Which of 11 crystals that contain lead has a density of states near the Fermi level of 0.309 states/eV per atom, to within 0.010 states/eV per atom? Calculations with PBEsol in VASP 6.6.1, one candidate at a time, answer this.

Earlier calculations give the following mean nearest-neighbour distances for the candidates.

\begin{tabular}{lr}
\hline
candidate & mean nearest-neighbour distance (Å) \\
\hline
PtPb2 (I4/mcm) & 2.94 \\
MgPbBi2 (P4/mmm) & 3.27 \\
VPbO3 (cubic perovskite) & 2.08 \\
Mg3Pb (P6\_3/mmc) & 3.16 \\
CaZrRuPbO6 (F-43m) & 2.14 \\
Zn2HgPb (F-43m) & 3.03 \\
Mg4PbSb2P2 (P4/mmm) & 2.67 \\
Ge2SnPb3 (P3m1) & 2.71 \\
Ti2SnPbS6 (P4/mmm) & 2.54 \\
PtSiPb (half-Heusler) & 2.73 \\
V2SnPbO6 (Fm-3m) & 2.08 \\
\hline
\end{tabular}

Earlier results for crystals that contain lead show that those with a larger mean nearest-neighbour distance mostly have a higher density of states near the Fermi level, which guides the choice. The search begins with MgPbBi2, giving 0.497 states/eV per atom. The result is too high. Choosing a smaller mean nearest-neighbour distance, we take Ti2SnPbS6, whose mean nearest-neighbour distance is 2.54 Å, and get 0.306 states/eV per atom. That makes this the crystal we were after, and the search is complete.